## Locating a desired band gap among crystals of three elements

To find a crystal among 13 crystals of three elements with a band gap of 3.3 eV to within 0.1 eV, sequential PBE0@PBE calculations were carried out in GPAW 26.7.0. Structural relaxation had been performed beforehand with PBE.

For all candidates, the mean atomic mass was available beforehand and is listed below.

| candidate | structure | mean atomic mass (u) |
|---|---|---|
| YTaO4 | P2_1 | 56 |
| CsSnI3 | P4/mbm | 126 |
| Mg3ZnTe4 | P-43m | 81 |
| Zr2SnN4 | Imma | 51 |
| Pb5TeS4 | P-1 | 129 |
| Zn2CdSe3 | Imm2 | 80 |
| Mg7SiN6 | Ibam | 20 |
| Ta2ZnO6 | P4_2/mnm | 58 |
| W2MoO9 | Cmmm | 51 |
| Ga3As2P | Cc | 65 |
| Al8AsP7 | Pmm2 | 32 |
| Cd2HgS3 | P6_3mc | 87 |
| LaTaO4 | R-3m | 64 |

The selection relied on a trend observed earlier for crystals of three elements: where the mean atomic mass was higher, the band gap was mostly smaller.

We began with Ga3As2P, which gave 2.1 eV. This result was too low, so a crystal with a lower mean atomic mass was taken next: Al8AsP7, with 32 u, gave 2.9 eV. To raise the result, we selected Mg7SiN6, whose mean atomic mass of 20 u was lower, and obtained 3.3 eV. The search among crystals ended here, as this candidate matched the target within the tolerance.